Which of the crystals that contain molybdenum has the required Fermi velocity?

Here we search 12 crystals that contain molybdenum for a Fermi velocity of 3.6 ×10⁵ m/s, allowing 0.2 ×10⁵ m/s either way. Every calculation is a PBEsol run in Quantum ESPRESSO 7.5, made for one candidate before moving on. It should be borne in mind that the atomic positions and cell shapes come from a prior relaxation with PBE. The mean atomic mass of each candidate is already known and is given in the table below.

| candidate | structure | mean atomic mass (u) |
|---|---|---|
| TiMoN2 | P-3m1 | 42.96 |
| TiTaMo2 | P4/mmm | 105.18 |
| VMoN2 | P-6m2 | 43.73 |
| NbWMo | Fmm2 | 124.23 |
| TaMo | P4/nmm | 138.45 |
| WMo | Cmmm | 139.90 |
| NbMo | Cmmm | 94.43 |
| TaMo | Cmmm | 138.45 |
| WMoN2 | Pmm2 | 76.95 |
| IrMo2 | fluorite | 128.04 |
| MoP | WC type | 63.46 |
| TaMoN2 | P-3m1 | 76.23 |

Earlier results for crystals that contain molybdenum show that those with a higher mean atomic mass mostly have a higher Fermi velocity. We use this to guide the choice.

For the first candidate, TaMo (P4/nmm), we obtain a Fermi velocity of 7.1 ×10⁵ m/s.

Too high, so a lower mean atomic mass is wanted. We take MoP (63.46 u), which yields 6.0 ×10⁵ m/s.

To bring the value down, we move to TiMoN2, whose mean atomic mass of 42.96 u is lower. Its result is 3.6 ×10⁵ m/s.

With this result we have found the crystal sought, and the search ends.